Which of 11 crystals of space group C2/m reaches a static permittivity of 8.64? A deviation of up to 0.10 is accepted. The candidates are calculated one after the other, using PBE+D3(BJ) in the unnamed code.

The following table gives the band gap of the candidates. These values come from earlier calculations.

```
candidate  band gap (eV)
MgZnCl4            4.391
CdHgCl4            2.332
MgCdCl4            3.922
AlBr3              3.571
YCl3               4.557
SbBr3              2.190
LuCl3              4.758
Ca3MgCl8           4.898
NbS2Br2            1.313
AlCl3              5.125
CaMg3Cl8           5.270
```

Earlier results cover crystals of space group C2/m. Within this group, the static permittivity is mostly lower when the band gap is larger. This trend guides the next choice.

1. First, CaMg3Cl8 is tried. Its static permittivity is 5.65.
2. The last result is too low. A crystal with a smaller band gap is next. This is MgCdCl4, with a band gap of 3.922 eV. It gives 6.35.
3. Too low. The next pick is AlBr3, whose band gap is smaller, at 3.571 eV. It gives 6.64.
4. The result falls short. The search moves to a smaller band gap. The candidate is CdHgCl4, at 2.332 eV. The result is 8.34.
5. By a straight line through the last two points, the target needs a band gap of about 2.113 eV. Of the remaining crystals, SbBr3 is closest with 2.190 eV. It yields 16.47.

Outcome: no crystal found. Range expected for the band gap: 2.190 eV to 2.332 eV. This range follows from the results so far and the search rule. No untried candidate lies within it. Closest result: 8.34, obtained for CdHgCl4. Runs made in total: five runs.